Calculations in GPAW 26.7.0 with LDA are used here. They should find the pressure at which HfAlPd2 (Heusler) reaches a minimum optical phonon frequency of 88.86 cm⁻¹, within 1.00 cm⁻¹. We may pick from 0, 4, 8 and 16 GPa. No other setting can be run.

The first run, at 0 GPa, gives 81.47 cm⁻¹.

At the end of the range, the first run gave a value that is too low. That leaves settings on one side only. Next is 4 GPa, which gives 89.25 cm⁻¹.

It meets the tolerance. In total the search took two runs.